To find the strain along [110] under uniaxial stress that brings the uniaxial stress of ZnCu2SiTe4 (I-42m) to 1.9 GPa (tolerance 0.2 GPa), we ran a series of PBEsol calculations in VASP. Within this study, runs can be made at -3, -1.5, +1.5 and +3 % and at no other setting.

Starting from -1.5 %, we obtain -1.1 GPa.

At this stage the result was too low. It is known that more stretching needs more tensile stress, so +3 % was chosen next, giving 1.9 GPa.

No further settings were tried, as this value falls within the tolerance. The search thus required two runs.